To identify a crystal with an ionisation energy of 6.3 eV (tolerance 0.1 eV) among 13 films with (100) faces, PBE calculations were run in VASP for one candidate at a time. The mean nearest-neighbour distance of each candidate, known from earlier calculations, is listed below.

```
candidate        crystal structure                     film  mean nearest-neighbour distance (Å)
ScAl2Ga3N6(100)                  –  10 Å, Sc at the surface                                1.911
Al3AsP2(100)                Pmn2_1                    5.9 Å                                2.373
ZnSiO3(100)                   C2/m                    5.9 Å                                1.730
SrZrO3(100)                   Pnma                    5.9 Å                                2.096
Zn3SO2(100)                   Imm2                    5.2 Å                                1.987
CsClO3(100)                 Pmn2_1                    9.8 Å                                1.843
AlGa2Sb2As(100)               Imm2                    4.3 Å                                2.548
LaSbTe(100)                 P4/nmm                    4.4 Å                                3.069
MgZnO2(100)                   Ama2                    4.9 Å                                1.937
ZnCd2Te3(100)                I-4m2                    4.6 Å                                2.703
HfTiO4(100)                   Pmma                    5.9 Å                                1.919
Al3Ga2As5(100)                Imm2                    6.1 Å                                2.470
Ga5Sb4As(100)                 Imm2                    8.7 Å                                2.600
```

Earlier results for films with (100) faces had shown a tendency for those with a larger mean nearest-neighbour distance to have a lower ionisation energy, and the search made use of this. The search began with Al3AsP2(100), which gave 5.5 eV. The result was too low, so a crystal with a smaller mean nearest-neighbour distance was chosen next: MgZnO2(100), with a mean nearest-neighbour distance of 1.937 Å. It gave 5.4 eV. The result for MgZnO2(100) moved away from the target, against the rule of thumb, so the mean nearest-neighbour distance did not determine the outcome by itself. The search continued. As the last result was too low, the search moved to a smaller mean nearest-neighbour distance and took ZnSiO3(100) (1.730 Å), giving 7.1 eV. A linear estimate from the two most recent results put the target near a mean nearest-neighbour distance of 1.827 Å. The closest remaining candidate was CsClO3(100), with 1.843 Å, which yielded 6.3 eV. This matched the target of 6.3 eV within the tolerance, so this crystal was the one being looked for.